# WTe2 (sheet): the share of W replaced by Nb required for a specified work function

We searched for the share of W replaced by Nb that brought the work function of WTe2 (sheet) to 4.715 eV, within 0.010 eV, using PBEsol calculations performed with VASP. The grid of settings comprised 0, 8.33, 12.5 and 25 % only.

The first run, at 8.33 %, gave 4.487 eV.

Since the value was below the target and one run gave no indication of direction, a second calculation was performed at 0 %, yielding 4.432 eV.

As the last step had increased the distance to the target, the next run was made at 12.5 % instead, with the result 4.560 eV.

A straight line through the last two runs reached the target at about 27.6 %. The nearest available setting was 25 %, which gave 4.717 eV.

This was within the tolerance, and the search ended.